# Selecting from crystals of space group R-3m a crystal with a chosen elastic constant C13

Calculations with MACE-MPA-0 in MACE 0.3.16 are used to find which of 13 crystals of space group R-3m has an elastic constant C13 of 116.9 GPa, within 8.0 GPa. They are made for one candidate at a time. For each candidate, the mean nearest-neighbour distance is already known from previous calculations, and the table below gathers them.

| candidate | mean nearest-neighbour distance (Å) |
|---|---|
| VCdN2 | 2.15 |
| ScSiO | 2.20 |
| TiCo4Mo | 2.46 |
| ZrHf4N5 | 2.26 |
| CsRbI2 | 3.77 |
| Fe3Pd2 | 2.62 |
| Zr3HfS8 | 2.59 |
| Zr2TiNb2N5 | 2.22 |
| Ni2SeS | 2.39 |
| CoNiGe4 | 2.46 |
| YSc2GaN4 | 2.26 |
| Al3Co | 2.53 |
| RuMoN2 | 2.16 |

Among crystals of space group R-3m, a larger mean nearest-neighbour distance has mostly gone together with a lower elastic constant C13 in earlier results, and the search makes use of this.

Starting with CsRbI2, we find an elastic constant C13 of 7.8 GPa. Since the value is too low, the next candidate is Fe3Pd2, with a smaller mean nearest-neighbour distance of 2.62 Å. Its result is 89.8 GPa. This is too low, so the next candidate should have a smaller mean nearest-neighbour distance: TiCo4Mo, with a mean nearest-neighbour distance of 2.46 Å. It gives 112.2 GPa. The result meets the target of 116.9 GPa within the tolerance, and this crystal is the one sought.